We want a crystal with a band gap of 1.225 eV, give or take 0.050 eV, from a set of 11 crystals that contain gallium. Each candidate gets its own PBE calculation in VASP. From earlier calculations, we already know the formation energy of every candidate. The table lists them.

\begin{tabular}{lr}
\hline
candidate & formation energy (eV/atom) \\
\hline
Al3Ga2As3P2 (R3m) & -0.46 \\
Zn3AlGaO6 (Pm) & -1.83 \\
Ga5AsP4 (I-4) & -0.41 \\
Cs2GaTlI3F3 (R3m) & -1.49 \\
GaTlTeSe (Amm2) & -0.46 \\
Mg2GaTl (F-43m) & 0.05 \\
Y2Al3GaN6 (Cm) & -1.15 \\
V2GaN (P6\_3/mmc) & -0.78 \\
AlGa3Sb2P2 (Pmm2) & -0.24 \\
GaSbSe3 (Cc) & -0.37 \\
AlGa2InSb4 (P-4m2) & -0.14 \\
\hline
\end{tabular}

For crystals that contain gallium, the formation energy and the band gap have mostly moved in opposite directions in earlier results. So we pick candidates with that in mind. Candidate one is Al3Ga2As3P2, which gives 1.024 eV. The result is too low. We move to V2GaN, whose formation energy is lower at -0.78 eV/atom, and get 0.000 eV. The rule of thumb fails for V2GaN, whose result moved away from the target. The formation energy is clearly not the whole story. Since the result is too low, we turn to Zn3AlGaO6, which has a lower formation energy (-1.83 eV/atom). It gives 1.232 eV. That matches 1.225 eV within the tolerance, so this is our crystal.